## Which of the films that contain lead has the wanted electron affinity?

Here it is shown how one of 11 films that contain lead can be found with an electron affinity within 0.060 eV of 3.759 eV. Each calculation is made with PBEsol in VASP 6.6.1 and covers a single candidate. The structures were not relaxed in these calculations. They had already been relaxed with PBE. From earlier calculations, the band gap is already available for every candidate. These values are shown below.

```
candidate          crystal structure    film  band gap (eV)
K2Si2Pb2O7(10-10)                P-3  14.9 Å            3.1
CdPbSeS(11-20)                   R3m   8.3 Å            1.4
Sn4PbTe5(110)                 I4/mmm   6.4 Å            0.6
PbS(001)                   rock salt  12.0 Å            1.2
LiPbIO(010)                     C2/m  10.1 Å            2.6
Pb3Te2S(10-10)                 P-3m1  11.7 Å            0.4
GePb2C(11-20)                    R3m   4.1 Å            0.5
Sn4PbTe2S3(11-20)                R3m   8.6 Å            0.9
Sn2Pb3S5(010)                   C2/m   8.4 Å            1.1
SnPbO2(11-20)                    R3m   3.8 Å            2.1
Pb3TeSe2(100)                   Immm  12.8 Å            1.0
```

From earlier results it is known that, for films that contain lead, the electron affinity is mostly smaller when the band gap is larger. This rule, which is limited to films that contain lead, is followed here.

1. The calculation is first made for SnPbO2(11-20), giving 2.525 eV.
2. This result is too low, so a crystal with a smaller band gap is chosen next: Sn4PbTe5(110), whose band gap is 0.6 eV. It gives 3.489 eV.
3. A smaller band gap should bring the value up, so Pb3Te2S(10-10) is chosen, with 0.4 eV. Its result is 4.225 eV.
4. The next candidate is chosen with a straight line through the last two results, which meets the target at a band gap of about 0.5 eV. This is closest to GePb2C(11-20) (0.5 eV), which gives 3.999 eV.

Here a search is seen to end without a result. The guiding rule and the values obtained so far suggest that the wanted band gap lies between 0.5 eV and 0.6 eV. However, no remaining candidate has a band gap in this window, so no further run is made. The closest value, 3.999 eV, belongs to GePb2C(11-20).